The goal is the biaxial strain in the (001) plane that brings the band gap of CaHBr (P4/nmm) to 4.88 eV, with a tolerance of 0.01 eV. The runs use HSE06 in Quantum ESPRESSO. Before these calculations, we relax all crystal structures with PBE+D3(BJ). Our setup supports runs at -1, 0, +1 and +2 % only.

We start at 0 % and obtain 5.05 eV. This is too high, and one run does not show which way to move, so the second run goes to -1 %. It gives 5.14 eV. The last two runs, joined by a straight line, point to roughly +1.9 %. At +2 %, the nearest available setting, the result is 4.88 eV. That is within the tolerance, which ends the search after three runs.

The runs described above appear below in the order in which they were carried out.

| strain (%) | band gap (eV) |
|---|---|
| 0 | 5.05 |
| -1 | 5.14 |
| 2 | 4.88 |